Here the candidates are 12 crystals of space group Cm that contain phosphorus, and the target is a density of 4.65 g/cm³ within 0.10 g/cm³. We compute it with PBE in GPAW for one crystal at a time. The table lists the mean atomic mass of the candidates, which is known in advance.

```
candidate      mean atomic mass (u)
Al3In3Sb4AsP                  84.86
Al3In3Sb4P2                   81.20
TaNb3As2P2                    83.93
Al2In2BP5                     44.93
AlIn4BiP4                     81.91
Li3PSe3S                      40.10
Al3In3Bi3As2P                102.76
Al2GaP3                       36.10
Al2GaAs2P                     50.75
Al2InAsP2                     50.94
AlIn4SbP4                     73.19
AlIn4AsP4                     68.51
```

Previous results for crystals of space group Cm that contain phosphorus indicate that the density is mostly higher when the mean atomic mass is higher. That helps us choose among the candidates.

We start with Al2In2BP5 and obtain 3.61 g/cm³. As the value falls short of the target, the next candidate is chosen with a higher mean atomic mass. This is AlIn4AsP4 (68.51 u), which yields 4.43 g/cm³. Fitting a straight line to the last two results points to a mean atomic mass of about 74.84 u. The nearest candidate left is AlIn4SbP4 with 73.19 u, and we find 4.54 g/cm³. Drawing a straight line through the last two results, we expect the target at a mean atomic mass of roughly 77.87 u. We take Al3In3Sb4P2 (81.20 u) and obtain 4.58 g/cm³. So this is the crystal we were looking for.